For CsMgCl3 (P6_3/mmc), the aim is to find the strain along [0001] under uniaxial stress at which the mean nearest-neighbour distance becomes 2.7628 Å, within 0.0004 Å. This was done with PBE, using VASP. Keep in mind that we can run it at -0.75, 0, +0.75 and +1.5 %, and at no other setting.

Starting at 0 %, the result was 2.7603 Å.

Up to now the value is too low. It is known that stretching a crystal usually moves its atoms apart. Following that, the search moves on to +0.75 %, where the result is 2.7630 Å.

That meets the target within the tolerance, so there was no need to go further. In all, the search used two runs.